# Searching among crystals that contain aluminium for a crystal with a chosen effective hole mass

Target for this search: an effective hole mass of 0.59 mₑ, within 0.06 mₑ, among 11 crystals that contain aluminium. Candidates are calculated in turn with PBE+D3 in SIESTA 5.4.2.

Listed here is band gap for the candidates, as found in earlier calculations.

```
candidate	band gap (eV)
AlN (wurtzite)	4.253
LiAlO2 (R-3m)	6.321
Al5SbAs4 (Cm)	1.191
AlP3O9 (Cc)	5.666
Al3As2P (Cmc2_1)	1.874
Al5P4N (Imm2)	0.562
Al8Te3Se3S2 (Pm)	1.028
Ga3AlN4 (Pm)	2.335
Al2SbAs (P3m1)	0.583
Al5As3P2 (R3m)	1.405
Al2GaAsP2 (I-4m2)	1.582
```

In earlier results for crystals that contain aluminium, band gap and effective hole mass mostly rise together: a larger band gap goes with a larger effective hole mass. This guides the choice. Starting with Al5SbAs4, the calculation gives 0.38 mₑ. Too low. Next is Al2GaAsP2, whose band gap of 1.582 eV is larger, with a result of 0.26 mₑ. Contrary to the rule of thumb, the value for Al2GaAsP2 lies further off, so band gap does not settle everything. The search goes on from here. Since the result is too low, Ga3AlN4 is chosen next for its larger band gap of 2.335 eV, and it gives 0.55 mₑ. Being within the tolerance, this crystal concludes the search.